The aim is to find the pressure at which the lattice parameter c of Al2In2Sb3As (Imm2) reaches 11.6974 Å, within 0.0100 Å. This is determined by calculations with PBEsol in SIESTA. Calculations can be carried out only at the following settings: 0, 0.5, 1 and 2 GPa.

The search begins at 0 GPa, where the result is 11.8157 Å.
At this stage the result was too high. It is known that pressure usually shortens the lattice parameters. Accordingly, the search moved to 0.5 GPa, where the calculated value was 11.7564 Å.
Drawing a straight line through the two latest results gives about 1.00 GPa for the target. The run is made at 1 GPa, the nearest available setting, and yields 11.7024 Å.
As this is within the tolerance of the target value, no further runs were made. The search required three runs.